Calculations with rev-vdW-DF2 in VASP determine the biaxial strain in the (001) plane at which PdSeS (Pca2_1) has a mean nearest-neighbour distance of 2.289 Å, to within 0.001 Å. Runs are available only at -2, -1, 0, +1 and +2 %.

First run, at 0 %: 2.301 Å. The last result was too high. Given that stretching a crystal usually moves its atoms apart, −2 % is chosen next. It yields 2.289 Å. The target is 2.289 Å, and this result is within tolerance. The search ends after two runs.